The task is to find, among 12 crystals that contain molybdenum, a crystal whose formation energy is -0.5950 eV/atom to within 0.0200 eV/atom. Candidates are computed one by one with PBE+D3(BJ) in GPAW 26.7.0. The mean nearest-neighbour distance of each candidate is known from earlier calculations and is listed below.

| candidate | structure | mean nearest-neighbour distance (Å) |
|---|---|---|
| ZrMo2S6 | Cm | 2.42 |
| Mo2TeS3 | P3m1 | 2.46 |
| Mo2TeSe3 | P-6m2 | 2.56 |
| Re2Mo2Se3S5 | Pm | 2.42 |
| W3MoSe8 | P6_3/mmc | 2.53 |
| ZrMoPCl | Pmm2 | 2.52 |
| TaMo2SnSe4S4 | P3m1 | 2.51 |
| MoSeS | C2/m | 2.44 |
| MoSeS | R3m | 2.44 |
| MoSnSe3S | Cm | 2.53 |
| Mo4Te2SeS5 | Pm | 2.46 |
| TiMo3S8 | P-6m2 | 2.40 |

We choose with a rule drawn from earlier results for crystals that contain molybdenum: a larger mean nearest-neighbour distance mostly means a higher formation energy.

Our first choice is MoSeS (C2/m). Its formation energy is -0.8519 eV/atom. That is too low, so next we take a crystal with a larger mean nearest-neighbour distance: ZrMoPCl, whose mean nearest-neighbour distance is 2.52 Å. It gives -0.7599 eV/atom. The result lies below the target. We therefore move to Mo2TeSe3, with a larger mean nearest-neighbour distance of 2.56 Å, and obtain -0.5656 eV/atom. The result lies above the target. We therefore move to W3MoSe8, with a smaller mean nearest-neighbour distance of 2.53 Å, and obtain -0.5938 eV/atom. So this crystal is the answer, matching -0.5950 eV/atom closely enough.